## Which of the crystals that contain hafnium has the wanted maximum atomic spin moment

The task: among 11 crystals that contain hafnium, find a crystal with a maximum atomic spin moment of 0.858 μB, within 0.090 μB. CP2K 2026.2 with PBE calculates one candidate after another.

The table below lists the density of states near the Fermi level of every candidate, taken from earlier calculations.

| candidate | structure | DOS within 0.2 eV of the Fermi level (states/eV per atom) |
|---|---|---|
| HfMoSe4 | P4/mmm | 0.40 |
| Hf3CrC2N2 | P4mm | 0.23 |
| HfTi2PbO6 | R32 | 0.42 |
| Zr2HfCrN4 | R3m | 0.27 |
| SrCaHfRuO6 | F-43m | 0.26 |
| ZrHf2CrN4 | Pmm2 | 0.40 |
| HfCo3P2 | P6/mmm | 0.78 |
| HfV3Si3Ge | Pm | 0.78 |
| Sr2HfRuO6 | I4/m | 0.28 |
| HfTiCrN3 | Imm2 | 0.34 |
| SrHfTi2O6 | R32 | 0.36 |

Earlier results for crystals that contain hafnium guide the search. In these crystals, the maximum atomic spin moment is mostly smaller when the density of states near the Fermi level is higher. Starting with Hf3CrC2N2, we find a maximum atomic spin moment of 3.130 μB. Since the value is too high, we choose HfCo3P2, with a higher density of states near the Fermi level of 0.78 states/eV per atom. The calculation gives 0.322 μB. Since the value is too low, we choose HfMoSe4, with a lower density of states near the Fermi level of 0.40 states/eV per atom. The calculation gives 2.314 μB. A higher density of states near the Fermi level should bring the value down, so we try HfTi2PbO6 (0.42 states/eV per atom) and find 0.867 μB. The crystal thus fulfils the condition, and the search ends after four runs.